The goal is a longitudinal speed of sound of 6.27 km/s, within 0.20 km/s. There are 13 crystals of four elements to choose from, and each is calculated with r2SCAN in the unnamed plane-wave code only when needed. Before starting, look at the mean nearest-neighbour distance of the candidates, which earlier calculations provide:

| candidate | mean nearest-neighbour distance (Å) |
|---|---|
| Ta3Mo3C4N2 (P2) | 2.20 |
| GaIn5SbP5 (P3m1) | 2.54 |
| MnGaNiRh (Pmmm) | 2.56 |
| ZrHf2NbN4 (I-4m2) | 2.23 |
| TiNbCN (P3m1) | 2.20 |
| In2Ag2TeSe3 (Fmm2) | 2.65 |
| ZrHf2TaN4 (I-4m2) | 2.24 |
| AlCdBiTe (R3m) | 2.74 |
| VMoSi2Ge2 (Aem2) | 2.60 |
| Zr2TiNbN4 (P4/mmm) | 2.23 |
| SrMnSO6 (P312) | 1.79 |
| BaCaSn2O6 (P4/mmm) | 2.19 |
| Al5CuRuW (P4/mmm) | 2.62 |

In earlier results for crystals of four elements, crystals with a larger mean nearest-neighbour distance mostly show a lower longitudinal speed of sound. That is the rule used here to select candidates. First, GaIn5SbP5 is calculated, giving 4.64 km/s. The result is too low, so the search moves to a smaller mean nearest-neighbour distance. For ZrHf2NbN4, with 2.23 Å, the value is 6.77 km/s. From a linear estimate based on the last two results, the target lies near a mean nearest-neighbour distance of 2.30 Å. We take ZrHf2TaN4 (2.24 Å) and get 6.37 km/s. Since the result lies within the tolerance, the search is over and this crystal is the one sought.